**A target maximum zone-centre phonon frequency without LO shift among crystals of space group P3m1**

We're looking through 11 crystals of space group P3m1 for a maximum zone-centre phonon frequency without LO shift of 662.74 cm⁻¹, with a tolerance of 20.00 cm⁻¹. The maximum zone-centre phonon frequency without LO shift of each candidate is calculated with PET-OMAD-S in UPET as we go. From earlier calculations we already know the bulk modulus of each candidate:

```
candidate    bulk modulus (GPa)
BeCd3TeSe3                52.16
ScGaInN3                 194.01
MgSiN2                   157.22
Zn3Be2Hg3S8               69.23
Al3Ga2BAs6                73.58
HfTiWN3                  288.81
HfMoCO                   240.91
Ga2PN                    108.48
Hg3Te2S                   43.79
ZnCd2TeSe2                50.17
ScAlGa4N6                173.27
```

Going by earlier results for crystals of space group P3m1, those whose bulk modulus is higher mostly have a maximum zone-centre phonon frequency without LO shift that is higher. That steers the next pick. First up is MgSiN2, at 1028.66 cm⁻¹. That is too high, so a crystal with a lower bulk modulus comes next: Hg3Te2S, with a bulk modulus of 43.79 GPa. It gives 238.69 cm⁻¹. A linear estimate from the last two results suggests a bulk modulus of roughly 104.68 GPa. The nearest remaining candidate is Ga2PN, with 108.48 GPa, and it gives 549.87 cm⁻¹. So this is where the search ends up after three runs. From the results so far and the rule we used to steer it, the crystal we want should have a bulk modulus between 108.48 GPa and 157.22 GPa, with 662.74 cm⁻¹ as the goal. None of the candidates we haven't tried yet falls inside that range. The closest result was for Ga2PN, at 549.87 cm⁻¹.